Finding the right effective electron mass among crystals that contain germanium

We look for a crystal with an effective electron mass of 0.153 mₑ, within 0.020 mₑ, among 14 crystals that contain germanium, calculating one candidate after another with r2SCAN+rVV10 in VASP 6.6.1. Before any of these values were calculated, the structures were relaxed using PBEsol.

Here are the candidates alongside their band gap, as found in earlier calculations.

```
candidate          band gap (eV)
Zn2GeO3 (Cm)                 1.7
Cu2GeS3 (Cc)                 0.4
Si3GeO8 (C2)                 5.4
HfTiGe2O6 (Fm-3m)            2.0
ScTaGe2O6 (Pmm2)             1.9
Al2Ga2GeO8 (C2/m)            3.6
Hf3GeO8 (Immm)               2.8
MgGeN2 (R3m)                 0.6
GeSn3O8 (Cmmm)               1.5
Si9Ge (R3m)                  0.7
Sc2ZnGeO6 (I4/m)             2.2
Ge3TeSeS (Cm)                0.4
Si2GeSnO8 (Pmmm)             3.1
ZnAl2GeO6 (I4/m)             1.5
```

Looking at earlier results for crystals that contain germanium, a larger band gap generally comes with a larger effective electron mass. This trend, limited to crystals that contain germanium, shapes the search.

For ScTaGe2O6, the first crystal calculated, the effective electron mass is 0.439 mₑ. Too high, so we turn to a smaller band gap, choosing MgGeN2 (0.6 eV), which gives 0.154 mₑ. With that result, the search has found its crystal, after two runs.